To find which of 10 crystals of space group P6_222 reaches a band gap of 1.84 eV, to within 0.20 eV, the candidates go through PBEsol calculations in Quantum ESPRESSO one at a time. The structures themselves come from an earlier relaxation with PBE. What is known in advance is the mean atomic mass of each candidate, given in the following table.

| candidate | mean atomic mass (u) |
|---|---|
| TaSi2 | 79.0 |
| TiO2 | 26.6 |
| NbSi2 | 49.7 |
| SnO2 | 50.2 |
| SiO2 | 20.0 |
| CO2 | 14.7 |
| BeF2 | 15.7 |
| GeO2 | 34.9 |
| WSi2 | 80.0 |
| WPb2 | 199.4 |

The search is guided by earlier results for crystals of space group P6_222, in which a higher mean atomic mass usually came with a smaller band gap. Calculated first, WSi2 yields a band gap of 0.00 eV. Since the result is too low, the search turns to SnO2, whose mean atomic mass is lower at 50.2 u. Its result is 1.78 eV. This crystal meets the target, and the search stops here.